The in-plane stress of ZnCd3Te4 (Cm) is to be brought to -1.2 GPa, within 0.2 GPa, by choosing the biaxial strain in the (001) plane. The calculations use UPET 0.3.1 with PET-OMAD-S. Calculations can be done at -3, -1.5, +1.5 and +3 % and at no other setting.

The search begins at +3 %, with a result of 1.6 GPa. It is known that more stretching needs more tensile stress. With the current value too high, the search continues at -1.5 %, which yields -0.9 GPa. The last step went the right way but not far enough, so the next run is at -3 %, further on. It gives -1.8 GPa. The search ends without a setting within the tolerance. Between -3 % and -1.5 %, which are adjacent, the result crosses -1.2 GPa, and -1.5 % comes closest with -0.9 GPa. Interpolating linearly between them gives roughly -2.0 %.